Here the task was to find, among 15 crystals of three elements, a crystal with a mean nearest-neighbour distance of 2.601 Å (tolerance 0.030 Å). We worked through them one by one with r2SCAN calculations in VASP 6.6.1.

The mean atomic mass of every candidate was already known and was listed as follows.

| candidate | mean atomic mass (u) |
|---|---|
| VMoN2 (P3m1) | 44 |
| ZrReSi (P-62m) | 102 |
| Al2Ni3Cu3 (Pmm2) | 53 |
| Sc3InC (Pm-3m) | 52 |
| Si3Sn4Pb (Pmm2) | 96 |
| RbHO (Cmcm) | 34 |
| GaInSe2 (R3m) | 86 |
| Hg2TeS (Fmmm) | 140 |
| Au3SbO4 (P-43n) | 97 |
| LaSeO (Cmce) | 78 |
| TaAgW2 (Cmm2) | 164 |
| AlInTe2 (I4/mcm) | 99 |
| TiIrSi2 (Pmc2_1) | 74 |
| RbAuCl4 (P2_1/c) | 71 |
| YZr4O10 (I4/m) | 41 |

For crystals of three elements, earlier results suggested that when the mean atomic mass was higher, the mean nearest-neighbour distance was mostly larger too. That steered the choice.

The first candidate was TaAgW2, and its mean nearest-neighbour distance came out as 2.735 Å. Since the result was above the target, we moved to a lower mean atomic mass and took ZrReSi (102 u), which gave 2.592 Å. That matched 2.601 Å, which made this the crystal we had been after.